### Finding the share of P replaced by Sb that gives Zn2PN3 (Cmc2_1) a set gap between filled and empty levels

Task: find the share of P replaced by Sb at which the gap between filled and empty levels of Zn2PN3 (Cmc2_1) reaches 3.257 eV within 0.080 eV, using MVS calculations in VASP. The geometries come from an earlier relaxation with HSE06. Only the settings 0, 8.33, 12.5 and 25 % are available for runs.

First, at 0 %, the result is 3.418 eV.

With the extreme setting the value is too high, which leaves settings on one side only. 8.33 % comes next and gives 2.996 eV.

The target 3.257 eV lies between the results for 0 % and 8.33 %, but neither is within the tolerance. Closest is 0 %, with 3.418 eV. A straight line between the two reaches the target at about 3.2 %.